This section finds, by PBEsol calculations in VASP, the thickness of a film with (11-20) faces at which the ionisation energy of Cd2PI (P3m1) comes within 0.1 eV of 5.7 eV. Calculations are available only at 4.3, 6.5, 8.7 and 10.9 Å.

At 6.5 Å, the calculation yields 5.4 eV. Below target, direction unknown. A second run at 10.9 Å gives 5.0 eV. The last step moved the value away from the target. The next run is therefore on the other side, at 4.3 Å, and gives 5.7 eV. This meets the target within the tolerance. No further runs were made.

All runs described above are listed below in the order in which they were carried out.

```
thickness (Å)  ionisation energy (eV)
6.5                               5.4
10.9                              5.0
4.3                               5.7
```